### Finding a crystal with a given minimum direct gap among crystals of two elements

Here the question is which of 12 crystals of two elements reaches a minimum direct gap of 4.278 eV within 0.300 eV, answered by calculating one candidate at a time with HSE06 in VASP. Structural relaxation had been carried out separately with rev-vdW-DF2, prior to the calculations reported here. Already available for all candidates is the mean atomic mass, as listed here.

```
candidate,structure,mean atomic mass (u)
MoSe2,P6_3/mmc,84.63
SnS,P4/nmm,75.38
TiS2,P6_3mc,37.33
GeF2,rutile,36.88
BSb,P-6m2,66.28
GeH4,P2_12_12_1,15.33
MoO3,Pnma,35.99
WS2,P6_3/mmc,82.65
MoSe3,Pnma,83.22
GeO,Pnma,44.31
SrBr2,rutile,82.48
BN,rock salt,12.41
```

For crystals of two elements, earlier results indicate that the minimum direct gap is mostly smaller where the mean atomic mass is higher. This relation was used to choose candidates. Calculation starts with GeO, which gives 2.415 eV. Since the value falls short, a candidate with a lower mean atomic mass comes next. That is GeH4 (15.33 u), which gives 7.056 eV. The linear estimate based on the last two results is a mean atomic mass of about 32.68 u. Of the candidates not yet calculated, MoO3 (35.99 u) lies nearest and yields 3.979 eV. This matches 4.278 eV within the tolerance, and the search ends with this crystal.